The task is to find which of 10 crystals of two elements comes to a shear modulus of 10.61 GPa, allowing 1.00 GPa. The candidates are calculated with PBE+D3(BJ) in VASP, one at a time.

The following table shows the mean nearest-neighbour distance of the candidates, which is known from earlier calculations.

| candidate | structure | mean nearest-neighbour distance (Å) |
|---|---|---|
| WS2 | CdI2 type | 2.420 |
| CsF | CsCl type | 3.168 |
| MgBr2 | R-3m | 2.671 |
| ZnSe | rock salt | 2.647 |
| GaS | R-3m | 2.343 |
| GaTe | P6_3/mmc | 2.560 |
| ZnO | P4_2/mnm | 1.956 |
| ZrSe2 | P6_3/mmc | 2.704 |
| CsI | CsCl type | 3.954 |
| GeS2 | Pa-3 | 2.442 |

For crystals of two elements, previous calculations suggest that a larger mean nearest-neighbour distance usually goes together with a smaller value of the shear modulus. The search made use of this trend.

WS2 is calculated first, with a result of 41.21 GPa. The value is too high. The next choice is therefore CsI, which has a larger mean nearest-neighbour distance of 3.954 Å, and its result is 7.54 GPa. This is too low, so the next candidate has a smaller mean nearest-neighbour distance: CsF, with 3.168 Å. It gives 9.15 GPa. A straight line through the two latest results points to a mean nearest-neighbour distance near 2.455 Å. The remaining candidate closest to this is GeS2 (2.442 Å). The calculation yields 21.69 GPa. Since the result is above the target, a crystal with a larger mean nearest-neighbour distance is chosen next. This is MgBr2, whose mean nearest-neighbour distance is 2.671 Å, and it gives 11.27 GPa. This result is close enough to the target of 10.61 GPa, so the search ends with this crystal after five runs.